The question here is at which biaxial strain in the (0001) plane the minimum direct gap of Y3AlCdS7 (P6_3) comes within 0.008 eV of 4.030 eV. I answered it with PBE0@PBE calculations in GPAW 26.7.0. For the structures I relied on a prior relaxation with PBEsol. I can only run the calculation at the following settings: -0.75, 0, +0.75 and +1.5 %.

My first run was at 0 %, and the result is 4.010 eV. Too low, but from one run alone I could not tell which way to move. A second run at +0.75 % gives 4.048 eV. The target of 4.030 eV lies between the results for 0 % and +0.75 %, two neighbouring settings, but neither result is within the tolerance. The closer of the two is +0.75 %, with 4.048 eV. A straight line between the two results reaches 4.030 eV at about +0.39 %.